Setting the density of Ga5As4P (R3m) by biaxial strain in the (0001) plane

This memo tracks a search on Ga5As4P (R3m). The biaxial strain in the (0001) plane is varied until the density is 4.80 g/cm³ within 0.01 g/cm³. All runs use PBE in VASP. Results can be obtained only for -1, -0.5, 0, +0.5 and +1 %.

Run 1 at −0.5 % gives 4.91 g/cm³.
The value so far is too high. Since stretching a crystal usually lowers its density, the next setting is +0.5 %. It gives 4.84 g/cm³.
A straight line through the last two runs reaches the target at about +1.07 %. The nearest available setting is +1 %. It gives 4.80 g/cm³.
The target was 4.80 g/cm³. This result is within the tolerance, so the search stops.